Target: a Young's modulus of 468.73 GPa for MoSi2 (I4/mmm), within 2.00 GPa. The setting varied is pressure, and each run uses PBEsol in VASP 6.6.1. Only the following settings can be calculated: 0, 1.5, 3, 4.5 and 6 GPa.

A first run at 3 GPa yields 459.77 GPa. This is too low, and one run does not show which way to move, so a second run is made at 6 GPa. It gives 476.82 GPa. By a linear estimate the target lies at about 4.6 GPa. The nearest setting is 4.5 GPa, and it returns 468.36 GPa. That meets the target of 468.73 GPa within the tolerance, and the search stops after three runs.